Tuning the volume per atom of Ca4BiSbO (I4mm) by share of Bi replaced by P

At what share of Bi replaced by P does the volume per atom of Ca4BiSbO (I4mm) reach 23.3 Å³, within 0.1 Å³? To be settled by PBEsol calculations in VASP. The available settings are 0, 33.3, 66.7 and 100 %. No runs are possible between or beyond them.

The first calculation, at 33.3 %, comes out at 24.6 Å³. Too high so far, and one run does not show which way to move. Second run at 0 %: 25.5 Å³. Drawing a straight line through the last two points puts the target near 81 %. The closest setting on offer is 66.7 %. Result: 24.0 Å³. A straight line through the last two runs reaches the target at about 98 %. Nearest available setting is 100 %, which gives 23.3 Å³. That meets the target of 23.3 Å³ within tolerance. No further runs needed.

Summary of the runs above, earliest first.

| share replaced (%) | volume per atom (Å³) |
|---|---|
| 33.3 | 24.6 |
| 0 | 25.5 |
| 66.7 | 24.0 |
| 100 | 23.3 |